# Identifying a crystal with the required band gap among films that contain thallium

Among 13 films that contain thallium, which one has a band gap of 1.61 eV, to within 0.10 eV? Candidates are calculated one after the other with PBEsol in GPAW 26.7.0.

For all candidates, the mean nearest-neighbour distance has already been calculated. The values are collected below.

| candidate | crystal structure | film | mean nearest-neighbour distance (Å) |
|---|---|---|---|
| Cr4AlTl(110) | – | 8 Å, Tl at the surface | 2.34 |
| TlBiS2(11-20) | R-3m | 8.2 Å | 2.69 |
| TlCuSe2(110) | I-42d | 4.1 Å | 2.39 |
| KTlO(010) | C2/m | 5.4 Å | 2.32 |
| CsTlP2S6(100) | Imm2 | 10.6 Å | 2.29 |
| AlInTl2Se4(100) | I-42m | 12.0 Å | 2.66 |
| TlSn2SbO6(010) | Amm2 | 5.8 Å | 2.01 |
| Li2TlCd(110) | F-43m | 9.5 Å | 2.85 |
| BaTl2(10-10) | P6_3/mmc | 18.2 Å | 3.26 |
| MgAlTlCu(001) | – | 7 Å, Tl at the surface | 2.64 |
| TiTl2F6(11-20) | P-3m1 | 8.8 Å | 2.06 |
| GaInTl2Se4(110) | P2/m | 13.6 Å | 2.60 |
| NaTlGeF6(110) | F-43m | 11.7 Å | 1.97 |

Earlier results for films that contain thallium show that those with a larger mean nearest-neighbour distance mostly have a smaller band gap. This relation is used to guide the choice of candidates.

Li2TlCd(110) is taken as the first candidate. The calculated band gap is 0.00 eV.

Since the result falls short of the target, the next candidate should have a smaller mean nearest-neighbour distance. TlCuSe2(110), at 2.39 Å, is selected and yields 0.26 eV.

The value lies below the target. The search therefore moves to TiTl2F6(11-20), whose mean nearest-neighbour distance of 2.06 Å is smaller, and obtains 3.67 eV.

A straight line through the last two results places the target at a mean nearest-neighbour distance of about 2.26 Å. Of the remaining candidates, CsTlP2S6(100) comes closest, at 2.29 Å, and gives 1.62 eV.

The value agrees with the target of 1.61 eV within the tolerance, so this crystal is the one being looked for.